Biaxial strain in the (001) plane required for a target volume per atom in ZrNbN2 (P4/mmm)

For ZrNbN2 (P4/mmm), the biaxial strain in the (001) plane that gives a volume per atom of 11.117 Å³ within 0.010 Å³ is determined with PBEsol, using Quantum ESPRESSO 7.5. No settings other than -0.5, 0, +0.5 and +1 % can be used for runs.

The initial calculation is performed at +0.5 % and yields 11.203 Å³.

The value obtained so far is too high. Since stretching a crystal usually gives it more volume, 0 % was run next, and 11.119 Å³ was obtained.

This is within the tolerance, and the search ends after two runs.